## Selection among crystals that contain tin of a crystal with a prescribed effective hole mass

One of 12 crystals that contain tin with an effective hole mass of 1.33 mₑ, within a tolerance of 0.02 mₑ, is sought. The candidates are calculated in turn with r2SCAN+D3(BJ), using the unnamed code.

The table below lists the minimum direct gap of the candidates, as obtained in earlier calculations.

```
candidate           minimum direct gap (eV)
ZnSnSe2 (R3m)                           0.9
PtSnSe2S2 (Pm)                          1.4
SnSeS (P3m1)                            1.8
MgSnO2 (Imma)                           2.2
HfSn2SeS5 (P3m1)                        1.6
Zn2GeSnAs4 (I-4)                        0.6
ZrSnSe2S2 (P3m1)                        1.6
Ag2SnSeS2 (Cmc2_1)                      0.5
ZrSn2SeS5 (P3m1)                        1.5
BeSnP2 (I-42d)                          1.4
MgSn3O4 (Pmm2)                          2.2
Si3SnO8 (Immm)                          4.7
```

In earlier results for crystals that contain tin, the effective hole mass mostly rises with the minimum direct gap, a larger minimum direct gap going with a larger effective hole mass. This trend guides the selection.

The first candidate is Ag2SnSeS2, for which an effective hole mass of 0.24 mₑ is obtained.

Since the value falls short of the target, a candidate with a larger minimum direct gap is chosen, namely Si3SnO8 (4.7 eV). The calculation yields 1.34 mₑ.

The result lies within the tolerance of the target, so this is the crystal that was looked for, and the search is concluded after two runs.